The question here is at which pressure the band gap of NaLiTa2Ge2O10 (C2) reaches 3.47 eV, within 0.01 eV. Calculations with PBEsol in Quantum ESPRESSO 7.5 are used to answer it. Calculations are available only at the following settings: 0, 2, 4 and 8 GPa.

At 0 GPa, the first run gives 3.42 eV. The opening run was placed at the edge of the range of settings. Its result fell short of the target, which leaves only the settings on one side to explore. Moving to 4 GPa gives 3.51 eV. The last two runs, joined by a straight line, suggest about 2.2 GPa. We therefore try 2 GPa, the nearest available setting, which gives 3.47 eV. The result at 2 GPa, 3.47 eV, is close enough to 3.47 eV, so we stop here after three runs.